Tuning the lattice parameter c of La4NiPdO8 (C2/m) through the pressure

The lattice parameter c of La4NiPdO8 (C2/m) should come to 7.8869 Å, within 0.0100 Å. I searched for the pressure that does this, using PBE in the unnamed plane-wave code. Keep in mind that the settings are limited to 0, 1.5, 3 and 4.5 GPa.

I started at 0 GPa. That gave 8.1079 Å.

The value is too high. From physics, pressure usually shortens the lattice parameters. So the next run uses 1.5 GPa. The result is 8.0233 Å.

A straight line through the last two runs reaches the target at about 3.9 GPa. The nearest available setting is 4.5 GPa. It gave 7.8863 Å.

This lies within the tolerance of the target. The search took three runs.